The question is which of 10 films that contain nitrogen has an electron affinity of 4.82 eV, within 0.10 eV. The electron affinity is calculated with PBEsol in GPAW with local orbitals, one candidate at a time. For each candidate, the band gap is available from earlier calculations:

| candidate | crystal structure | film | band gap (eV) |
|---|---|---|---|
| AlBN2(11-20) | – | 8 Å, Al at the surface | 2.325 |
| Al2B3AsN6(11-20) | – | 8 Å, As at the surface | 2.490 |
| TiSiN2O(010) | Cc | 11.6 Å | 1.809 |
| ScAl2B3N6(11-20) | – | 8 Å, Sc at the surface | 2.046 |
| Al3InN4(010) | Cm | 4.8 Å | 1.138 |
| In2PN(11-20) | P3m1 | 7.6 Å | 0.713 |
| NbNO(010) | P2_1/c | 7.5 Å | 0.924 |
| Si2CN4(010) | P2_1/m | 4.1 Å | 0.638 |
| ScAlN2(010) | Pmmn | 4.4 Å | 1.382 |
| InN(11-20) | wurtzite | 7.1 Å | 0.598 |

Earlier results for films that contain nitrogen show that those with a larger band gap mostly have a smaller electron affinity, which helps guide the choice.

For ScAl2B3N6(11-20), the first candidate, the calculation gives 1.17 eV. That is too low, so a crystal with a smaller band gap comes next: InN(11-20), whose band gap is 0.598 eV. It gives 4.87 eV. It falls within the tolerance, so the crystal has been found.